The goal is an effective hole mass of 1.02 mₑ, within 0.02 mₑ, among 9 crystals that contain nitrogen. We calculate candidates one by one with r2SCAN in the unnamed plane-wave code.

We start from the band gap of each candidate, which earlier calculations provide. These values appear in the table below.

| candidate | structure | band gap (eV) |
|---|---|---|
| Hf3N2O3 | Cmcm | 3.7 |
| Sc2AlIn2N5 | R-3m | 1.8 |
| ZrSi5N8 | R-3m | 2.2 |
| ScInN2 | R3m | 1.6 |
| Cd2SiGeN4 | I-4 | 1.7 |
| Si3N4 | P6_3/m | 5.0 |
| Zr2SN2 | P6_3/mmc | 0.9 |
| Sc4Al3InN8 | P2/m | 1.2 |
| YScAl2In4N8 | Fmm2 | 1.1 |

For crystals that contain nitrogen, earlier results link a larger band gap to a larger effective hole mass in most cases, and we pick candidates accordingly.

The first candidate is ZrSi5N8, and its effective hole mass comes out as 0.65 mₑ.

Too low, so we pick Hf3N2O3, with a larger band gap of 3.7 eV, and get 0.95 mₑ.

This is too low, so we move to a crystal with a larger band gap: Si3N4, with 5.0 eV. It gives 1.01 mₑ.

This crystal matches the target of 1.02 mₑ, and the search ends.